We look for the pressure at which TaNbC2 (P-6m2) has a lattice parameter c of 4.3529 Å, within 0.0040 Å, and run PET-OMAD-S calculations in UPET to find it. We can run the calculations only at 0, 5, 10 and 20 GPa.

The first run, at 0 GPa, gives 4.3998 Å. The current value is too high. Physics tells us that pressure usually shortens the lattice parameters. On that basis we pick 5 GPa next and get 4.3755 Å.

A straight line through the last two points meets the target at roughly 9.7 GPa. At 10 GPa, the nearest setting, we get 4.3526 Å. That is within the tolerance, so no further runs are needed.